### Locating a crystal with a set density among crystals that contain zirconium

Among 9 crystals that contain zirconium, one with a density of 11.8 g/cm³ (tolerance 0.3 g/cm³) is sought. Candidates are calculated one by one using LDA in VASP.

The mean atomic mass is already known for all candidates and is listed as follows.

```
candidate         mean atomic mass (u)
ZrO2 (I4_1/amd)                     41
ZrSi3O8 (P2/m)                      25
ZrSiO4 (P321)                       31
ZrTaSiGe (Pmm2)                     93
ZrNb4N5 (I4/mmm)                    53
ZrWN (Cm)                           96
ZrTa2C3 (P-3m1)                     82
Zr2HfTiO8 (Immm)                    45
ZrTiGe2 (P-6m2)                     71
```

Guiding rule, from earlier results for crystals that contain zirconium: the mean atomic mass and the density mostly rise together, so a higher mean atomic mass points to a higher density. Starting with Zr2HfTiO8, the calculated density is 6.3 g/cm³. The result is too low. ZrTaSiGe, with a higher mean atomic mass (93 u), follows and gives 9.2 g/cm³. Too low. Moving to a higher mean atomic mass, ZrWN (96 u) is calculated and yields 12.0 g/cm³. This is the crystal that was looked for, and the search ends.